For V2CoSe4 (C2/m), we look for the strain along [100] under uniaxial stress that gives a volume per atom of 16.26 Å³, to within 0.01 Å³. Each run is a PBEsol calculation in GPAW 26.7.0. The choice is restricted to -1, 0, +1 and +2 %, since these are the only settings at which a run can be made.

At 0 %, the starting point, the result is 16.09 Å³. So far the value is too low. Physics gives a clear hint here: stretching a crystal usually gives it more volume. Following that hint, we move to +1 % and obtain 16.17 Å³. The last two points, joined by a straight line, reach the target at about +2.1 %. At +2 %, the nearest setting, the result is 16.26 Å³. The search is finished, since this value is close enough to 16.26 Å³. It took three runs.